### Locating a target change in volume per atom within a set of hafnium-doped crystals that contain oxygen

We sought which of 13 hafnium-doped crystals that contain oxygen has a change in volume per atom of −2.56 %, within 0.20 %, calculating the change in volume per atom one candidate at a time with PBE in Quantum ESPRESSO 7.5.

From earlier calculations, the distance to the site's neighbours is available for all candidates. These values are listed below.

<table>
<tr><th>candidate</th><th>crystal structure</th><th>defect</th><th>mean distance to neighbours (Å)</th></tr>
<tr><td>SrSnO3</td><td>cubic perovskite</td><td>Hf-doped, cell of 40 atoms</td><td>2.0654</td></tr>
<tr><td>Li2NbBiO6</td><td>R3</td><td>Hf-doped, cell of 40 atoms</td><td>2.1109</td></tr>
<tr><td>ZrTiO4</td><td>I-4m2</td><td>Hf-doped, cell of 30 atoms</td><td>2.0788</td></tr>
<tr><td>BaTiO3</td><td>R3m</td><td>Hf-doped, cell of 35 atoms</td><td>2.0442</td></tr>
<tr><td>Zr4H7O</td><td>P-43m</td><td>Hf-doped, cell of 24 atoms</td><td>2.0815</td></tr>
<tr><td>TiTa2NiO8</td><td>Imm2</td><td>Hf-doped, cell of 36 atoms</td><td>2.0827</td></tr>
<tr><td>ZrTi3O8</td><td>C222</td><td>Hf-doped, cell of 36 atoms</td><td>2.0753</td></tr>
<tr><td>La2O3</td><td>P-3m1</td><td>Hf-doped, cell of 30 atoms</td><td>2.2397</td></tr>
<tr><td>TiO2</td><td>P4_2/mnm</td><td>Hf-doped, cell of 24 atoms</td><td>2.0746</td></tr>
<tr><td>TiVO3</td><td>R3c</td><td>Hf-doped, cell of 40 atoms</td><td>2.0985</td></tr>
<tr><td>KLaTi2O6</td><td>Amm2</td><td>Hf-doped, cell of 30 atoms</td><td>2.0780</td></tr>
<tr><td>Y2TaNbO8</td><td>C2</td><td>Hf-doped, cell of 24 atoms</td><td>2.2431</td></tr>
<tr><td>TaNbO5</td><td>Pmm2</td><td>Hf-doped, cell of 28 atoms</td><td>2.0642</td></tr>
</table>

Earlier results for hafnium-doped crystals that contain oxygen show that those with a larger distance to the site's neighbours mostly have a smaller change in volume per atom. This guides the choice among the candidates.

The search starts with Hf-doped ZrTiO4, which yields a change in volume per atom of −0.15 %.

Being too high, this led us to a candidate with a larger distance to the site's neighbours, namely Hf-doped Li2NbBiO6 (2.1109 Å), for which the calculation gives 0.70 %.

The result for Hf-doped Li2NbBiO6 runs counter to the rule of thumb and lies further from the target, so the distance to the site's neighbours does not settle the matter by itself. With the result above the target, we turned to Hf-doped La2O3, whose distance to the site's neighbours of 2.2397 Å is larger, and found −2.51 %.

After three runs, Hf-doped La2O3 yields −2.51 %, which satisfies the target.